**Which strain along [010] under uniaxial stress gives TeH3CCl3 (P2_1/c) the wanted transverse strain**

To find the strain along [010] under uniaxial stress at which TeH3CCl3 (P2_1/c) has a transverse strain of −0.3 % (within 0.1 %), I ran r2SCAN+D3(BJ) calculations in VASP 6.6.1. Runs are restricted to the following settings: -2, -1, +1 and +2 %.

I started at +2 %, which gives −0.7 %.

So far the value is too low. The next setting follows from the fact that a crystal that is stretched in one direction usually shrinks across it, which points to +1 %. Its result is −0.4 %. That meets the target within the tolerance, and the search ends there.